The task is to find the pressure that brings the shortest interatomic distance of NiSi (Pnma) to 2.290 Å, within 0.001 Å, with PBE calculations in the unnamed code. Calculations are available only at -2, -1, 0, 0.3, 0.7, 1.5, 3, 5, 7.5 and 10 GPa.

The first run, at 0 GPa, gives 2.288 Å. The value so far is too low. Since pressure usually brings the atoms closer together, the next setting is -2 GPa, which gives 2.294 Å. A straight line through the last two runs reaches the target at about -0.67 GPa. The nearest available setting, -1 GPa, gives 2.291 Å. This is close enough to the target, and three runs suffice.